### Crystals of space group Immm that contain oxygen: screening by band gap

Among 13 crystals of space group Immm that contain oxygen, the one with a band gap of 2.70 eV, within 0.10 eV, is sought. Candidates are calculated one after another with PBE, using the unnamed code.

The table below lists the volume per atom of each candidate as obtained in earlier calculations.

| candidate | volume per atom (Å³) |
|---|---|
| Mg3Zn2O5 | 9.84 |
| Al2O3 | 9.21 |
| LaHfO | 25.38 |
| TiSn3O8 | 12.11 |
| KNbO2 | 29.31 |
| BaZrO3 | 16.94 |
| Mg2ZnO3 | 9.80 |
| Hf2B2O | 12.55 |
| MnSiO | 13.56 |
| SiO2 | 11.51 |
| Hf3SiO8 | 11.60 |
| Ti3SnO8 | 11.14 |
| Cs2O2 | 27.55 |

For crystals of space group Immm that contain oxygen, a larger volume per atom has in earlier results usually been accompanied by a smaller band gap. The next candidate was selected accordingly. Al2O3 is calculated first and gives 5.20 eV. To lower the result, a candidate with a larger volume per atom is selected: BaZrO3 (16.94 Å³), giving 0.00 eV. A straight line through the last two results puts the target at a volume per atom of about 12.93 Å³. Of the remaining candidates, Hf2B2O comes nearest, with 12.55 Å³, and gives 0.00 eV. The value falls short of the target. The next candidate therefore has a smaller volume per atom: Mg2ZnO3, at 9.80 Å³, which gives 2.70 eV. This crystal is therefore the one sought.